Locating the share of P replaced by As that yields a desired volume per atom for AlInP2 (P-4m2)

At which share of P replaced by As does the volume per atom of AlInP2 (P-4m2) reach 24.671 Å³, within 0.100 Å³? We answer this with PBEsol calculations in VASP. The accessible settings are restricted to 0, 25, 50, 75 and 100 %.

The search begins at 0 %, with a result of 22.751 Å³.

The opening run at the edge of the range produced a value that is too low. With one side excluded, the search continues at 50 %, which yields 24.026 Å³.

A linear estimate from the last two points places the target near 75 %. We run the closest setting, 75 %, and obtain 24.693 Å³.

No further adjustment is required, as this result meets the tolerance.